This search looks for the biaxial strain in its plane at which SnPbSeS (single layer) reaches a band gap of 1.208 eV, within 0.005 eV. I ran the calculations with PW91 in Quantum ESPRESSO. The crystal structures were relaxed beforehand with LDA. Only the settings -1.5, -0.75, 0, +0.75 and +1.5 % are open to me for calculations.

At 0 %, the first result was 1.261 eV.

With the value too high and only one run done, I chose -1.5 % as a probe. It gave 1.211 eV.

The result lies within the tolerance of the target, so no further runs are needed.